Which of 10 films with (0001) faces has a surface energy of 0.410 J/m², within 0.070 J/m²? To answer this, LDA calculations are run in VASP on one candidate after another.

The mean nearest-neighbour distance of each candidate, known from earlier calculations, is listed in the table below.

```json
[
  {"candidate": "Ti3Sn(0001)", "crystal structure": "P6_3/mmc", "film": "9.4 Å", "mean nearest-neighbour distance (Å)": 2.7425},
  {"candidate": "Ni3Sn(0001)", "crystal structure": "P6_3/mmc", "film": "4.2 Å", "mean nearest-neighbour distance (Å)": 2.4450},
  {"candidate": "Sb(0001)", "crystal structure": "R-3m", "film": "11.0 Å", "mean nearest-neighbour distance (Å)": 2.9091},
  {"candidate": "AlCoW(0001)", "crystal structure": "P3_112", "film": "6.4 Å", "mean nearest-neighbour distance (Å)": 2.4321},
  {"candidate": "Ti3Pb(0001)", "crystal structure": "P6_3/mmc", "film": "9.4 Å", "mean nearest-neighbour distance (Å)": 2.7495},
  {"candidate": "GaP(0001)", "crystal structure": "R-3m", "film": "18.9 Å", "mean nearest-neighbour distance (Å)": 2.2916},
  {"candidate": "Gd2O3(0001)", "crystal structure": "P-3m1", "film": "11.5 Å", "mean nearest-neighbour distance (Å)": 2.2807},
  {"candidate": "La3Sc(0001)", "crystal structure": "P6_3/mmc", "film": "11.3 Å", "mean nearest-neighbour distance (Å)": 3.3346},
  {"candidate": "Fe3Ge(0001)", "crystal structure": "P6_3/mmc", "film": "4.0 Å", "mean nearest-neighbour distance (Å)": 2.3864},
  {"candidate": "Bi(0001)", "crystal structure": "R-3m", "film": "15.3 Å", "mean nearest-neighbour distance (Å)": 3.0522}
]
```

Among films with (0001) faces, earlier results show that those with a larger mean nearest-neighbour distance mostly have a lower surface energy. This trend guided the choice of candidates.

The search begins with Gd2O3(0001), for which the calculation gives 1.044 J/m². As this is above the target, the next candidate is Ti3Pb(0001), whose mean nearest-neighbour distance of 2.7495 Å is larger. Its calculation yields 1.640 J/m². For Ti3Pb(0001), the value moved away from the target rather than towards it. The mean nearest-neighbour distance therefore does not determine the outcome on its own, and the search goes on. Since the result lies above the target, the next candidate should have a larger mean nearest-neighbour distance. This is Bi(0001), with 3.0522 Å, and its calculation gives 0.365 J/m². The result agrees with the target of 0.410 J/m² within the tolerance, and the search among the crystals ends here.